For BiSb3Te4Se2 (single layer), the strain along a shortest lattice vector under uniaxial stress is varied until the electron affinity comes within 0.005 eV of 4.473 eV. All runs use PBEsol in VASP. Only -0.5, 0, +0.5 and +1 % can be used as settings.

The first calculation is done at 0 %. It gives 4.441 eV.

The value lies below the target. A second point is needed. At +0.5 %, the result is 4.475 eV.

That is within the allowed distance from 4.473 eV. The search is complete.